### Screening crystals that contain cadmium by minimum direct gap

We look for a crystal with a minimum direct gap of 3.60 eV within 0.10 eV among 12 crystals that contain cadmium. Each candidate gets its own HSE06 calculation in VASP. The calculations start from structures already relaxed with PBEsol.

We start from the known mean atomic mass of all candidates:

```
candidate	mean atomic mass (u)
Cd2GePbO6 (R3)	60.06
CdHF (half-Heusler)	44.14
Be4CdSe5 (I-4m2)	54.33
CdCu2SnSe4 (I-42m)	84.26
Mg5Cd3S8 (P-42m)	44.70
CdPb2Te2S (P-3m1)	135.68
CdZnS2 (P-4m2)	60.48
MgCd4Te5 (R3m)	111.19
MgCd3O4 (Amm2)	53.19
Cd2MoSiO7 (Cm)	41.90
MgIn4CdO8 (F-43m)	51.71
MgZnCd2O4 (P3m1)	47.31
```

For crystals that contain cadmium, earlier results link a higher mean atomic mass mostly to a smaller minimum direct gap. We pick candidates with this in mind. We start with Be4CdSe5, which gives 3.27 eV. Too low, so we turn to a lower mean atomic mass and pick Mg5Cd3S8 (44.70 u). The result is 3.52 eV. This meets the target 3.60 eV, so this crystal is the one we look for. The search ends after two runs.